# Screening of crystals of space group R32 for a given minimum optical phonon frequency

Objective: a minimum optical phonon frequency of 37.1 cm⁻¹ ± 4.0 cm⁻¹ among 9 crystals of space group R32. Method: HSE06 in the unnamed code, one candidate per run.

The table below gives the mean atomic mass of every candidate, known in advance.

| candidate | mean atomic mass (u) |
|---|---|
| Pd5Sn | 108.5 |
| Ta2VN3 | 75.8 |
| Au5Sn | 183.9 |
| TaMo2N3 | 69.1 |
| Pd3Se2 | 95.4 |
| Ni5Sn | 68.7 |
| Al5Mo | 38.5 |
| Ag5Sn | 109.7 |
| Al2W3Mo3 | 111.7 |

The choice of candidates follows a trend seen earlier for crystals of space group R32. Where the mean atomic mass is higher, the minimum optical phonon frequency is mostly lower.

The first candidate is Al5Mo. Its minimum optical phonon frequency comes out as 172.4 cm⁻¹. Above target. The next candidate, Al2W3Mo3, has a higher mean atomic mass of 111.7 u and returns 133.5 cm⁻¹. The value exceeds the target. Next is Au5Sn, which has a higher mean atomic mass (183.9 u). Result: 38.7 cm⁻¹. Au5Sn meets the target with 38.7 cm⁻¹, after three runs.